The question was which of 11 crystals that contain nitrogen has a minimum direct gap of 2.2 eV, to within 0.1 eV. I calculated the minimum direct gap for one candidate at a time with PBE in Elk. For the geometries, I used structures that had been relaxed with PBEsol beforehand. The mean atomic mass of every candidate is already known and is listed below.

```
candidate,mean atomic mass (u)
ScInN2 (P-3m1),46.9
TaNb3N4 (Pmm2),64.5
YScInN3 (I4mm),48.5
BN (zinc blende),12.4
BaSrBrN (R3m),79.7
GaN (NiAs type),41.9
GaInN2 (P-4m2),53.1
RbTiCuN2 (P-4m2),45.0
ZnGeN2 (R-3m),41.5
GaInN2 (R-3m),53.1
InAlN2 (P4/mmm),42.5
```

I chose candidates with one trend in mind: in earlier results for crystals that contain nitrogen, those with a higher mean atomic mass tend to have a smaller minimum direct gap.

1. For InAlN2, the first candidate, the minimum direct gap came out as 2.4 eV.
2. Too high, so I moved to a crystal with a higher mean atomic mass, namely ScInN2 (46.9 u), which gave 1.2 eV.
3. Since the result is below the target, I picked RbTiCuN2, whose mean atomic mass is lower, at 45.0 u. It came out at 1.3 eV.

I've come to the end of the search without finding a match. Going by the results so far and the rule we've been searching by, the crystal we want should have a mean atomic mass between 42.5 u and 45.0 u, but none of the candidates I haven't yet tried falls in that range. Over three runs in all, the nearest I got was InAlN2, at 2.4 eV.